**Finding the biaxial strain in the (010) plane at which Ti2VMoSi4 (Pmm2) reaches a target mean nearest-neighbour distance**

Calculations with PET-OMAD-S in UPET are used to locate the biaxial strain in the (010) plane at which Ti2VMoSi4 (Pmm2) has a mean nearest-neighbour distance of 2.5627 Å, within 0.0003 Å. Calculations are available only at -3, -1.5, 0, +1.5 and +3 %.

The search starts at 0 %, where the result is 2.5600 Å. This is too low, and a single run does not show which direction raises it, so a second run is made at -1.5 %. It gives 2.5626 Å. This lies within the tolerance, and the search ends after two runs.